Here there are 10 crystals of space group P-31c, and the goal is the one whose lattice parameter a comes to 5.056 Å, within 0.030 Å. Each candidate is calculated separately with PBE+U, using VASP. To guide the choice, this is the mean atomic mass of every candidate, already known:

\begin{tabular}{lr}
\hline
candidate & mean atomic mass (u) \\
\hline
SrCrAgF6 & 40.16 \\
MgCdNiF6 & 34.38 \\
Mn2Ag2B2O7 & 35.33 \\
VCdAgF6 & 42.80 \\
NaNiHgF6 & 44.03 \\
BaVAgF6 & 45.57 \\
MnCoCuF6 & 32.38 \\
LaCrSeO6 & 40.65 \\
CaFeAgF6 & 35.31 \\
Na2V2B2O7 & 21.65 \\
\hline
\end{tabular}

We lean on earlier results for crystals of space group P-31c here, which show that those with a higher mean atomic mass mostly also have a larger lattice parameter a. Our first pick is VCdAgF6. It comes out at 5.728 Å. The result is too high, so a crystal with a lower mean atomic mass comes next: MnCoCuF6, with a mean atomic mass of 32.38 u. It gives 5.251 Å. We're above the target, so we pick Na2V2B2O7, whose mean atomic mass of 21.65 u is lower. That gives 5.067 Å. That settles it: this crystal is the one we were looking for.